**The lattice parameter a of Zn2TeSe (P3m1) as a function of share of Se replaced by S: locating the target**

This part of the work searches over share of Se replaced by S for Zn2TeSe (P3m1) until its lattice parameter a matches 4.0994 Å to within 0.0050 Å, using PBEsol calculations in the unnamed plane-wave code. Only 0, 33.3, 66.7 and 100 % are open to us as settings for the runs.

First up is the run at 66.7 %, which gives 4.0676 Å.

This falls short of the target, and a single run gives no direction, so we added a run at 0 %. The result is 4.1320 Å.

From the last two points, a straight line hits the target at roughly 34 %. The closest setting on offer is 33.3 %, with a result of 4.0998 Å.

This is close enough to the target of 4.0994 Å, and we stop after three runs.